Locating the pressure at which Cl (Cmce) attains a given minimum direct gap

At what pressure does the minimum direct gap of Cl (Cmce) reach 6.091 eV, within 0.080 eV? We answer this with RS-DDH calculations in VASP 6.6.1. The calculations start from structures that had been relaxed with HSE06+D3. Runs are limited to 0, 1.5, 3 and 6 GPa, and no intermediate settings are available.

Starting at 3 GPa, we obtain 4.929 eV. The value falls short of the target. Since one run alone does not indicate the direction, we try 0 GPa next and obtain 6.052 eV. The target value is thus reached within the tolerance, and the search ends at this point.